### H5SeC9ClO (P-1): adjusting the pressure to obtain a set minimum direct gap

This search looked for the pressure that gave H5SeC9ClO (P-1) a minimum direct gap of 1.76 eV, within 0.01 eV. The minimum direct gap was calculated with HSE06+D3, using VASP 6.6.1. Because runs were possible at 0, 1, 2 and 4 GPa only, the search was restricted to this set of settings.

The search began at 0 GPa, with a result of 1.93 eV. The value from the first run was too high, and that run had been made at one end of the range of settings. This left only settings on one side, and of these 2 GPa was run next, giving 1.75 eV. As this was close enough to 1.76 eV, the search was finished. From an interpolation between the runs, exactly 1.76 eV would be reached at about 1.89 GPa.